### Selecting crystals of space group P3m1 by their elastic constant C13

Calculations with SevenNet-l3i5+D3(BJ) in SevenNet were used to find which of 8 crystals of space group P3m1 has an elastic constant C13 of 46.18 GPa, within 1.00 GPa. We calculated one candidate at a time. Previous calculations give the mean nearest-neighbour distance of all candidates. They are summarised in the table that follows.

| candidate | mean nearest-neighbour distance (Å) |
|---|---|
| AlIn2N3 | 2.027 |
| ZrHfSn2Se2S6 | 2.588 |
| BeCd3Te2Se2 | 2.577 |
| Sn3SeS5 | 2.600 |
| Ga3InTe4 | 2.624 |
| GaInP2 | 2.412 |
| HfSn3Se6S2 | 2.668 |
| HgPb2I6 | 3.174 |

For crystals of space group P3m1, earlier results indicate that the elastic constant C13 is mostly lower where the mean nearest-neighbour distance is larger. The choice of candidates follows this trend. HgPb2I6 was calculated first and gave an elastic constant C13 of 7.64 GPa. With the result below the target, we turned to HfSn3Se6S2, whose mean nearest-neighbour distance of 2.668 Å is smaller. It yielded 15.39 GPa. Since the value was below the target, we chose a crystal with a smaller mean nearest-neighbour distance. The choice was GaInP2, at 2.412 Å, which gave 37.51 GPa. The last result fell short of the target. We therefore moved to a smaller mean nearest-neighbour distance and calculated AlIn2N3 (2.027 Å), obtaining 82.25 GPa. After four runs, no candidate met the search criterion. The values obtained, together with the selection rule, place the mean nearest-neighbour distance of the sought crystal between 2.027 Å and 2.412 Å. No remaining untested crystal has a mean nearest-neighbour distance in that range. The nearest value, 37.51 GPa, was obtained for GaInP2.